**Matching a set formation energy across crystals of space group Cmcm**

The target is a formation energy of -1.53 eV/atom, within 0.09 eV/atom. The candidates are 15 crystals of space group Cmcm. One candidate at a time is calculated with SevenNet-0 in SevenNet.

The mean nearest-neighbour distance of every candidate is known from earlier calculations. It is listed below.

| candidate | mean nearest-neighbour distance (Å) |
|---|---|
| Ir2W | 2.72 |
| K2AgBi | 3.25 |
| MgSiO3 | 1.86 |
| TiAl2 | 2.74 |
| NaNbO3 | 2.11 |
| NaIO2F2 | 1.99 |
| CaCu2Sn2 | 2.71 |
| TiMoB3 | 1.99 |
| LaAu | 3.16 |
| Sb2O5 | 2.00 |
| Hf3Pt2Si3 | 2.54 |
| NaLiH4Cl2O2 | 1.48 |
| Al2SiO5 | 1.79 |
| ZrHfAl6 | 2.83 |
| MgGe2O5 | 1.88 |

This search draws on earlier results for crystals of space group Cmcm. In those, the formation energy was mostly higher when the mean nearest-neighbour distance was larger. The next candidate is chosen accordingly.

The first candidate is MgGe2O5. Its formation energy comes out as -1.93 eV/atom. The value is too low. The search moves to a larger mean nearest-neighbour distance. For Sb2O5, with 2.00 Å, the result is -1.26 eV/atom. This is above the target. The next candidate should have a smaller mean nearest-neighbour distance. The choice is NaIO2F2 (1.99 Å), which gives -1.48 eV/atom. This crystal is the one that was looked for.